For CdHgTeS (P3m1), the biaxial strain in the (0001) plane is sought at which the in-plane stress equals 0.7 GPa to within 0.1 GPa. The in-plane stress is calculated with PW91 using SIESTA 5.4.2. The accessible settings are limited to -2, -1, +1 and +2 %, and the answer is therefore confined to these values.

The series began at -1 %, with a result of -0.7 GPa.

Since the value so far is too low and more stretching needs more tensile stress, the search continued with +1 %. This run gave 0.7 GPa. This result falls within the accepted tolerance around the target of 0.7 GPa. No further setting was tested.